### Target minimum direct gap: a search through crystals that contain sulfur

The question is which of 8 crystals that contain sulfur has a minimum direct gap of 0.338 eV, within 0.060 eV. The minimum direct gap is calculated with r2SCAN+rVV10 in VASP 6.6.1, one candidate at a time. Structures were not relaxed in this step. They had been relaxed beforehand with PBE.

For each candidate, the mean atomic mass is already known. It is given below.

```
candidate,mean atomic mass (u)
Pb5Se3S2 (R-3m),134
Sc4CdAs4S (R3m),62
Cd3SeS2 (P3m1),80
MgCd2SnS4 (Pmm2),62
ZnHgS2 (R3m),83
MgS (P6_3mc),28
MgCd3S4 (Amm2),61
SnPbSeS (R3m),109
```

For crystals that contain sulfur, earlier results link the mean atomic mass to the minimum direct gap. A higher mean atomic mass mostly means a smaller minimum direct gap. Candidates are chosen accordingly.

Sc4CdAs4S is calculated first. It gives 1.663 eV.

Too high. The next pick is ZnHgS2, whose mean atomic mass is higher, at 83 u. It gives 0.501 eV.

The value lies above the target. So the next candidate should have a higher mean atomic mass. SnPbSeS is chosen, at 109 u. Its result is 0.218 eV.

Outcome: no crystal found. Range expected for the mean atomic mass: 83 u to 109 u. This range follows from the results so far and the search rule. No untried candidate lies within it. Closest result: 0.218 eV, obtained for SnPbSeS. Runs made in total: three runs.